# Locating a target Young's modulus among crystals that contain selenium

Among 13 crystals that contain selenium, one with a Young's modulus of 76 GPa, within 2 GPa, is sought. Candidates are calculated one at a time with PBE+D3 in CP2K 2026.2. For each candidate the volume per atom is known from earlier calculations and appears in the following table.

```
candidate          volume per atom (Å³)
Zn2HgSe3 (Immm)                    20.6
InSe (R3m)                         30.2
GaAgSe2 (I-42d)                    24.9
Al2TeSe2 (R-3m)                    23.6
In2TeSe (R3m)                      33.3
Cd4Se3S (P-43m)                    27.9
In2SeS (P-3m1)                     28.5
Cd2SeS (P-4m2)                     27.1
Hg3TeSeS (P3m1)                    30.2
P2Se3 (R-3m)                       21.1
GeSeS (P3m1)                       21.6
Mg3ZnSe4 (Pm-3m)                   20.5
Cd2Hg2SeS3 (P3m1)                  26.6
```

The choice is guided by earlier results for crystals that contain selenium, in which the Young's modulus is mostly lower where the volume per atom is larger.

1. The calculation for Al2TeSe2, taken first, yields 56 GPa.
2. Since the result is too low, Mg3ZnSe4 is taken next, with its smaller volume per atom of 20.5 Å³. It gives 113 GPa.
3. A straight line through the last two results puts the target at a volume per atom of about 22.5 Å³. Of the crystals left, GeSeS comes nearest, at 21.6 Å³, and gives 55 GPa.
4. A linear estimate from the last two results places the target near a volume per atom of 21.2 Å³. The closest remaining candidate is P2Se3 (21.1 Å³), which gives 62 GPa.
5. The result is too low, which points to a smaller volume per atom. The next candidate is therefore Zn2HgSe3, with a volume per atom of 20.6 Å³, and it gives 75 GPa.

With 75 GPa, Zn2HgSe3 meets the target of 76 GPa after five runs.